Matching a wanted minimum direct gap among crystals of space group Amm2 that contain arsenic

The question is which of 9 crystals of space group Amm2 that contain arsenic has a minimum direct gap of 0.190 eV, within 0.040 eV. The minimum direct gap is calculated with PBEsol in Quantum ESPRESSO 7.5, for one candidate at a time.

For each candidate, the mean nearest-neighbour distance is already known from earlier calculations. The following table gives these values.

```
candidate    mean nearest-neighbour distance (Å)
GaIn3AsP3                                  2.462
Al4AsP3                                    2.378
Al4SbAs3                                   2.485
Al4SbAs2P                                  2.442
SrCa3Zn2As4                                2.544
Al2Ga2AsP3                                 2.371
MgSiAs2O8                                  1.718
Al4As3P                                    2.416
AlGaIn2AsP3                                2.431
```

Earlier work on crystals of space group Amm2 that contain arsenic gives a rule. A larger mean nearest-neighbour distance mostly means a smaller minimum direct gap. The search follows this rule.

The first calculation is for Al4SbAs3. Its minimum direct gap is 0.712 eV.

This is too high. So the next candidate should have a larger mean nearest-neighbour distance. It is SrCa3Zn2As4, with a mean nearest-neighbour distance of 2.544 Å. It gives 0.217 eV.

This crystal fits. Two runs were made in all.